### A chosen maximum atomic spin moment sought among crystals of space group C2/m

Sought among 9 crystals of space group C2/m: a maximum atomic spin moment of 3.791 μB, within 0.100 μB. Candidates are calculated one at a time with PBE in the unnamed plane-wave code. Earlier calculations give the density of states at the Fermi level of each candidate:

```
candidate  DOS at the Fermi level (states/eV per atom)
Cr2NiTe4                                          0.62
Al2Ga3Fe5                                         0.88
Mn3FeTe4                                          0.72
Cd4Co3                                            0.58
Mn3NiTe4                                          0.47
Mn3CrTe4                                          0.46
Mn5Al2Ga3                                         0.49
Fe4Ni                                             0.85
Ni5Pt                                             1.65
```

Earlier results for crystals of space group C2/m show that a higher density of states at the Fermi level mostly goes with a smaller maximum atomic spin moment. This guides the choice of candidates.

Candidate 1 is Cd4Co3, with a maximum atomic spin moment of 1.473 μB. Below the target, so a lower density of states at the Fermi level is tried next. Mn3CrTe4, at 0.46 states/eV per atom, gives 3.999 μB. Linear estimate for density of states at the Fermi level: about 0.47 states/eV per atom. Next Mn3NiTe4, the nearest remaining at 0.47 states/eV per atom: 3.826 μB. Close enough to 3.791 μB, so this is the crystal sought.